This entry records the search for the biaxial strain in the (010) plane at which the volume per atom of AlIn3N4 (Cm) reaches 13.55 Å³, within 0.02 Å³. Each run is a PET-OMAD-S+D3(BJ) calculation performed in UPET. Calculations are available only at the following settings: -2.25, -1.5, -0.75 and 0 %.

The first run, at 0 %, gives 13.87 Å³. So far the result is too high. It is known that stretching a crystal usually gives it more volume. The search therefore moves to -0.75 %, which yields 13.75 Å³. A straight line through the last two runs reaches the target at about -2.00 %. The nearest available setting is -2.25 %, which gives 13.55 Å³. The result is within the tolerance, so no further run is needed. In total, three runs were made.